# Setting the minimum direct gap of MgZnTe2 (R3m) through the choice of pressure

Which pressure gives MgZnTe2 (R3m) a minimum direct gap of 2.312 eV, within 0.010 eV? Runs with HSE06@PBE in GPAW settle it. All crystal structures had been relaxed with PBEsol before these calculations. Only 0, 0.5, 1 and 1.5 GPa are available as settings for the runs.

Starting point: 0 GPa, giving 2.195 eV.

With the starting setting at one end of the range giving too low a value, all remaining candidates lie on one side. Running 0.5 GPa gives 2.240 eV.

The linear estimate from the last two runs is about 1.30 GPa, so the next run is at 1.5 GPa, the closest available setting: 2.331 eV.

The next run, at 1 GPa, lies inside the bracket formed by 0.5 GPa and 1.5 GPa, which contains the target. It gives 2.283 eV.

Neither 1 GPa nor 1.5 GPa, two neighbouring settings, gives a result within the tolerance, although 2.312 eV lies between their results. 1.5 GPa comes closest with 2.331 eV. The interpolated setting is about 1.30 GPa.